My aim in this section is to find the biaxial strain in the (0001) plane at which Li2ZrTeO6 (R3) attains a density of 5.08 g/cm³, to within 0.01 g/cm³. The calculations were done with r2SCAN+D3(BJ)-ATM+SOC, using the unnamed plane-wave code. The available data are limited to the settings -1.6, -0.8, 0, +0.8 and +1.6 %.

A first calculation at 0 % yields 5.14 g/cm³.

It is known that stretching a crystal usually lowers its density. With the current value too high, this points me towards +0.8 %, where the result is 5.09 g/cm³. The result falls within the tolerance, and two runs were enough to reach it.